To find a crystal among 9 sheets that contain sulfur with a maximum atomic spin moment of 0.375 μB (within 0.080 μB), I calculated candidates one at a time using LDA in VASP 6.6.1.

Earlier calculations give the density of states near the Fermi level of every candidate, listed below.

```
candidate  DOS within 0.2 eV of the Fermi level (states/eV per atom)
CrCoS2Br2                                                      0.239
TaVPtS6                                                        0.583
V2SeS3                                                         0.950
TaVSnS6                                                        0.513
HfVSeS3                                                        0.602
CoWS2Br2                                                       0.843
VPtSn2S8                                                       0.299
TaVPdS6                                                        0.690
MnS2                                                           0.570
```

Among sheets that contain sulfur, a higher density of states near the Fermi level mostly goes with a smaller maximum atomic spin moment, at least in earlier results. That is a useful guide here.

1. For TaVPdS6, the first candidate, the calculation gives 1.119 μB.
2. With the last result too high, CoWS2Br2 follows (density of states near the Fermi level 0.843 states/eV per atom, which is higher), and it gives 0.390 μB.

This crystal matches 0.375 μB within tolerance, which ends the search.